## Screening antimony-doped crystals for a target substitution energy

Which of 8 antimony-doped crystals has a substitution energy of 1.173 eV, within 0.080 eV? The candidates are calculated one by one with MACE-MPA-0+D3(BJ) in MACE. For each candidate, the change in volume per atom has been obtained in earlier calculations. These values are as follows.

```json
[
  {"candidate": "WMoS4", "crystal structure": "R3m", "defect": "Sb-doped, cell of 24 atoms", "change in volume (%)": 3.294},
  {"candidate": "Hf3Se2S4", "crystal structure": "P-3m1", "defect": "Sb-doped, cell of 36 atoms", "change in volume (%)": 0.208},
  {"candidate": "ScTaSi2O8", "crystal structure": "I-4m2", "defect": "Sb-doped, cell of 36 atoms", "change in volume (%)": 3.950},
  {"candidate": "TiSn3Se8", "crystal structure": "P-3m1", "defect": "Sb-doped, cell of 36 atoms", "change in volume (%)": -0.050},
  {"candidate": "Cu2ZnSnSe4", "crystal structure": "I-4", "defect": "Sb-doped, cell of 32 atoms", "change in volume (%)": 0.831},
  {"candidate": "Sn4Se7S", "crystal structure": "P3m1", "defect": "Sb-doped, cell of 36 atoms", "change in volume (%)": -1.079},
  {"candidate": "MoTeS", "crystal structure": "P6_3mc", "defect": "Sb-doped, cell of 24 atoms", "change in volume (%)": 3.070},
  {"candidate": "Ga3InTeSe3", "crystal structure": "P3m1", "defect": "Sb-doped, cell of 32 atoms", "change in volume (%)": 0.967}
]
```

The choice is guided by earlier results for antimony-doped crystals, in which those with a larger change in volume per atom mostly also have a higher substitution energy.

1. The search begins with Sb-doped MoTeS, which gives 3.032 eV.
2. Since the value is too high, a candidate with a smaller change in volume per atom follows, namely Sb-doped Ga3InTeSe3 with 0.967 %. The calculation gives 1.546 eV.
3. A straight line through the last two results puts the target at a change in volume per atom of about 0.439 %. Of the remaining candidates, Sb-doped Hf3Se2S4 comes nearest (0.208 %), and it gives 2.307 eV.
4. The result for Sb-doped Hf3Se2S4 moved away from the target, contrary to the rule of thumb, so the change in volume per atom is evidently not the only factor. The search continues. Since the value is too high, a candidate with a smaller change in volume per atom follows, namely Sb-doped Sn4Se7S with -1.079 %. The calculation gives 1.159 eV.

The result matches the target of 1.173 eV, so this is the crystal that was looked for.